At which pressure does the minimum direct gap of Mg2Pb (antifluorite) reach 1.29 eV, within 0.04 eV? Calculations with HSE06 in VASP 6.6.1 answer this. All structures were first relaxed with r2SCAN. The calculations here used those structures. The calculations can be done at 0, 2, 4 and 6 GPa only.

The search begins at 2 GPa, with a result of 0.95 eV.

The value is too low. A single run gives no direction, so we try 6 GPa. The result is 1.37 eV.

The runs at 2 GPa and 6 GPa bracket the target. So we try 4 GPa, which lies between them. The result is 1.17 eV.

The search ends without a match. The settings 4 GPa and 6 GPa are neighbours, and the target of 1.29 eV lies between their results. Neither result is within the tolerance. The closest is 6 GPa, with 1.37 eV. A straight line between the two results reaches the target at about 5.2 GPa.